Searching crystals of space group P3m1 that contain sulfur for a set band gap

The task was to find, among 11 crystals of space group P3m1 that contain sulfur, one whose band gap was 1.18 eV within 0.08 eV. Candidates were calculated one at a time with PBE+D3(BJ) in VASP 6.6.1. Structural relaxation had been done separately, with PBEsol. The known mean atomic mass of all candidates is given below.

```
candidate  mean atomic mass (u)
CdHgTeS                   118.2
MgZn3TeS3                  55.5
ZnHgTeS                   106.4
MgCdS2                     50.2
MgZn2CdS4                  49.5
Zn3SeS2                    56.5
HgPbTeS                   141.9
Sr3SiS                     64.6
Zn3BeSeS3                  47.5
CdZnS2                     60.5
MgZn3S4                    43.6
```

Among crystals of space group P3m1 that contain sulfur, earlier results had shown that the band gap was mostly smaller where the mean atomic mass was higher. We used this to pick candidates.

1. The first candidate was Zn3SeS2, with a band gap of 1.64 eV.
2. This was too high, so the next candidate had a higher mean atomic mass: Sr3SiS, at 64.6 u. It gave 0.62 eV.
3. The linear estimate pointed to a mean atomic mass of about 60.2 u. Among the remaining candidates, CdZnS2 was nearest with 60.5 u, and it gave 1.46 eV.

The results from three runs and the search rule narrowed the mean atomic mass of the wanted crystal to between 60.5 u and 64.6 u. No untried candidate fell inside those bounds, so the search ended without a find. The closest value obtained was 1.46 eV, for CdZnS2.